## PtIrO4 (Cmmm): finding the right strain along [100] under uniaxial stress for a target mean nearest-neighbour distance

Goal for PtIrO4 (Cmmm): find the strain along [100] under uniaxial stress at which its mean nearest-neighbour distance reaches 1.998 Å, within 0.001 Å. We calculate this with PBE in VASP. The available settings are limited to -2, -1, 0, +1 and +2 %, and the answer must be sought among these.

Run 1 at 0 % gives 1.991 Å. The value so far is too low. Since stretching a crystal usually moves its atoms apart, the next run uses +1 %, which gives 1.998 Å. That is within the tolerance, so the search stops here after two runs.